**Finding a crystal with a chosen Debye temperature among crystals with the cubic perovskite structure**

This search covers 12 crystals with the cubic perovskite structure. The goal is a Debye temperature of 598.85 K, within 10.00 K. Candidates are calculated one at a time with rigid-ion Morse in LAMMPS. Each candidate comes with a known mean atomic mass. Here are the values.

| candidate | mean atomic mass (u) |
|---|---|
| ScAlO3 | 24 |
| BaGeO3 | 52 |
| SrZrO3 | 45 |
| CaGeO3 | 32 |
| CaSnO3 | 41 |
| MgTiO3 | 24 |
| SrGeO3 | 42 |
| BaZrO3 | 55 |
| BaTiO3 | 47 |
| CaTiO3 | 27 |
| BaSnO3 | 61 |
| SrTiO3 | 37 |

For crystals with the cubic perovskite structure, earlier results link two properties. A higher mean atomic mass mostly comes with a lower Debye temperature. We pick candidates with this in mind.

MgTiO3 is calculated first. Its Debye temperature is 792.81 K.

Too high. We move to a higher mean atomic mass and choose BaTiO3 (47 u). The result is 539.68 K.

A straight line through the last two results puts the target at a mean atomic mass of about 42 u. Of the remaining candidates, SrGeO3 comes nearest, with 42 u. It gives 626.22 K.

By a straight line through the last two results, we need a mean atomic mass of about 44 u. SrZrO3 has 45 u, the nearest value left. Its result is 597.74 K.

This is the crystal we were looking for. The search stops here.